The aim is to find the share of S replaced by Se for which TaS2 (single layer) has a lattice parameter a of 3.4658 Å, with a tolerance of 0.0070 Å. Each run is a calculation with PET-OMat-S in UPET. Calculations are available only at the following settings: 0, 25, 62.5, 75 and 100 %.

Starting at 0 %, we obtain 3.3457 Å.

With the first run at the edge of the range and its value too low, there is just one direction left. We continue with 25 % and obtain 3.3765 Å.

Drawing a straight line through the last two results, we expect the target at about 97 %. The run at 100 %, the nearest setting we can use, gives 3.4802 Å.

Since the results at 25 % and 100 % bracket the target, we try 75 %, which lies between them, and get 3.4441 Å.

No setting reaches the target. The neighbouring settings 75 % and 100 % give results on either side of 3.4658 Å, but neither is within the tolerance. The closer one is 100 %, with 3.4802 Å. A straight line between the two results reaches 3.4658 Å at about 90 %.

For reference, all of these runs are collected in the following table, in the order they were carried out.

```
share replaced (%)   a (Å)
0                   3.3457
25                  3.3765
100                 3.4802
75                  3.4441
```